### Density across crystals of space group P3m1 that contain carbon

This page tracks a search among 10 crystals of space group P3m1 that contain carbon. The goal is a density of 11.3 g/cm³, give or take 0.3 g/cm³. Candidates are calculated one by one with r2SCAN in VASP 6.6.1.

Each candidate comes with a known mean atomic mass, shown here.

```
candidate  mean atomic mass (u)
SnC5                      29.79
HfSi3C4                   38.85
Nb3Al3C4                  40.77
Si4GeC                    32.83
Ta2W4CN5                  98.28
Si3GeSnC3                 38.95
ZrV5CN5                   35.66
GeSnC                     67.78
ZrNbC                     65.38
GePbC2                    75.96
```

In earlier results for crystals of space group P3m1 that contain carbon, candidates whose mean atomic mass is higher mostly have a density that is higher. We rely on this when choosing.

We start with Si3GeSnC3. The result is 4.6 g/cm³.

Below target. The next choice is GePbC2, with a higher mean atomic mass of 75.96 u. Its result is 8.2 g/cm³.

The result is below the target. The next candidate should have a higher mean atomic mass. We take Ta2W4CN5, whose mean atomic mass is 98.28 u, and get 15.7 g/cm³.

Result: no match found. The search rule and the data so far put the mean atomic mass of the wanted crystal between 75.96 u and 98.28 u. Every remaining candidate falls outside that range. Closest result: GePbC2, 8.2 g/cm³.